# A search among crystals that contain nitrogen for a given effective hole mass

The following question is considered: which of 10 crystals that contain nitrogen has an effective hole mass of 0.950 mₑ, within 0.040 mₑ? The effective hole mass is obtained with r2SCAN in VASP 6.6.1, one candidate after another.

From earlier calculations, the minimum direct gap is known for each of the candidates. The table below gives these values.

| candidate | structure | minimum direct gap (eV) |
|---|---|---|
| YSc2AlN4 | C2/m | 1.653 |
| Zn4Si3GeN8 | P-4 | 3.455 |
| Sc4Al3N7 | C2/m | 1.657 |
| YZrNO2 | Pmma | 1.504 |
| CaMgMo2N6 | Cm | 0.489 |
| Lu2Sc2Ga2InN7 | Imm2 | 1.510 |
| Sc5In3N8 | P3m1 | 1.249 |
| Hf2N2O | C2/m | 2.694 |
| BaSi6N8 | Imm2 | 4.177 |
| YSc2AlN4 | P4/mmm | 0.603 |

The selection makes use of the observation, from earlier results for crystals that contain nitrogen, that a larger minimum direct gap is mostly accompanied by a larger effective hole mass.

The first candidate is Zn4Si3GeN8, for which an effective hole mass of 1.315 mₑ is obtained.

The value is too high. The next candidate is therefore Hf2N2O, whose minimum direct gap is smaller, at 2.694 eV, and for which 0.946 mₑ is obtained.

This crystal meets the target of 0.950 mₑ within the tolerance and is thus the one that was sought. The search required two runs.